Which of these 14 crystals with the wurtzite structure has an effective electron mass of 0.158 mₑ, within 0.010 mₑ? Each candidate is calculated in turn, with LDA in GPAW. Below is the band gap for each candidate, taken from earlier calculations.

```
candidate  band gap (eV)
ZnO                0.810
GaP                1.273
MgTe               2.446
InP                0.671
MgS                3.357
SiC                2.134
GaAs               0.454
GaN                2.007
AlN                4.408
CdS                1.017
BeS                3.321
AlP                1.786
SiGe               0.324
ZnS                2.221
```

Earlier results for crystals with the wurtzite structure show a trend. Those with a larger band gap mostly have a larger effective electron mass. This guides the choice.

Start with MgS. Result: 0.251 mₑ. The last result is too high. So a crystal with a smaller band gap is next: MgTe, with 2.446 eV. It gives 0.165 mₑ. This crystal matches the target 0.158 mₑ. The search stops after two runs.